Tuning the uniaxial stress of HfS2 (CdI2 type) by strain along [0001] under uniaxial stress

At which strain along [0001] under uniaxial stress does the uniaxial stress of HfS2 (CdI2 type) come to 0.362 GPa, within 0.080 GPa? We answer this with r2SCAN+D3(BJ) calculations in VASP 6.6.1. Runs are available at -2, -1, +1 and +2 % and at no other setting.

Our first run uses -1 % and returns -0.405 GPa. It is known that more stretching needs more tensile stress. As the present result is too low, the search continues with +2 % and finds 0.628 GPa. A straight line through the two latest points meets the target near +1.2 %. At +1 %, the closest available setting, we obtain 0.341 GPa. The result lies within the tolerance, which ends the search after three runs.